Finding the pressure that gives AlNi3 (Fm-3m) a chosen Fermi velocity

The aim is to find the pressure at which AlNi3 (Fm-3m) has a Fermi velocity of 3.13 ×10⁵ m/s, to within 0.01 ×10⁵ m/s. Each trial setting is calculated with WC using Elk. Before these calculations, all structures were relaxed with a different method, PBEsol. Runs are available at 0, 3, 6 and 12 GPa and at no other settings.

We begin at 0 GPa and obtain 3.09 ×10⁵ m/s. With the starting setting at the edge of what is available and its result below the target, the search can only proceed in one direction. It moves to 6 GPa, where the calculation returns 3.17 ×10⁵ m/s. From the last two results, a linear estimate places the target at roughly 3.0 GPa. The run at 3 GPa, the nearest available setting, yields 3.13 ×10⁵ m/s. That is within the tolerance, and the search stops here, after three runs in total.